**Adjustment of pressure to reach a set density for Li2TiPbO4 (I-4m2)**

Calculations with PBE in VASP were used to find at which pressure the density of Li2TiPbO4 (I-4m2) came to 5.44 g/cm³, within 0.01 g/cm³. Calculations could be carried out only at 0, 2, 4 and 6 GPa.

At 6 GPa, the starting point, the result was 5.72 g/cm³.

It was known that pressure raises the density. As the value was too high, 4 GPa was chosen next, and it gave 5.63 g/cm³.

A straight line through the last two runs reached the target at about -0.2 GPa. The nearest available setting, 0 GPa, gave 5.44 g/cm³.

This was within the tolerance, and the search ended.

All runs were recorded in the table below, in the order in which they were carried out.

```
pressure (GPa),density (g/cm³)
6,5.72
4,5.63
0,5.44
```